Search over biaxial strain in its plane for a target film height of GeSnBi4Se8 (single layer)

The task was to determine at which biaxial strain in its plane GeSnBi4Se8 (single layer) has a film height of 10.879 Å to within 0.010 Å. I answered it with r2SCAN runs in VASP. The available settings are limited to 0, +0.5, +1 and +2 %, and I have no runs at any other value.

I began with a run at 0 %, which gave 10.955 Å.
I started at the end of the available range and got a value that was too high. That leaves only the settings on one side, and I continued with +0.5 %, which gave 10.879 Å.
The result lies within the tolerance of the target, so no further runs are needed.